With LDA in CP2K, the density of 13 crystals of space group P2/m that contain sulfur is calculated in turn to find one within 0.1 g/cm³ of 5.1 g/cm³.

The table lists the known mean atomic mass of every candidate.

| candidate | mean atomic mass (u) |
|---|---|
| Al4Se3S3 | 44 |
| BiSbTeS2 | 104 |
| Sb4Te4SeS | 111 |
| GeSnS4 | 53 |
| Sn3SeS2 | 83 |
| Sn4TeSeS2 | 93 |
| TiMoS4 | 45 |
| Ge3SeS2 | 60 |
| ZrSnS4 | 56 |
| Bi4Te4SeS | 146 |
| VSnS4 | 50 |
| Sb2TeSeS | 96 |
| TiSnSe2S2 | 65 |

Among crystals of space group P2/m that contain sulfur, a higher mean atomic mass mostly goes with a higher density, according to earlier results. The search uses this. The first result, for TiMoS4, is 4.3 g/cm³. The value is too low, so TiSnSe2S2 is tried next for its higher mean atomic mass of 65 u. It gives 5.1 g/cm³. That meets the target of 5.1 g/cm³, and the search stops after two runs.